We wish to determine the biaxial strain in the (0001) plane for which GaInSeS (P3m1) has a band gap of 0.268 eV, allowing a tolerance of 0.040 eV. Each trial is a calculation with PW91, carried out in GPAW. The structures on which these results rest had been relaxed with PBE+D3(BJ) beforehand. Only the settings -2.4, -1.2, 0, +1.2 and +2.4 % may be used for runs. Intermediate values are not accessible.

At -1.2 %, the initial run gives 0.836 eV. The result lies above the target. To learn in which direction to move, we make a second run at 0 % and obtain 0.628 eV. A linear estimate from the last two results places the target near +2.1 %. We therefore run at +2.4 %, the nearest setting available, and obtain 0.255 eV. This lies within the tolerance of the target, and the search ends here after three runs.